# Searching over the pressure for a wanted density of BaAl2SnO6 (P4/mmm)

Our goal is a density of 6.735 g/cm³ for BaAl2SnO6 (P4/mmm), within 0.020 g/cm³, and the setting we can change is the pressure. We find it by running rigid-ion Morse calculations in LAMMPS 22 Jul 2025. The settings available to us are limited to 0, 4, 8, 12 and 16 GPa, so the search has to stay within these values.

The first run, at 0 GPa, gives 6.272 g/cm³. At this point the result is too low. Here a basic fact helps us: pressure raises the density. Following it, we choose 8 GPa for the next run and obtain 6.519 g/cm³.

A straight line through the last two runs reaches the target at about 15.0 GPa. The nearest setting available is 16 GPa, and it gives 6.738 g/cm³. This is within the tolerance, so we stop. In total the search needed three runs.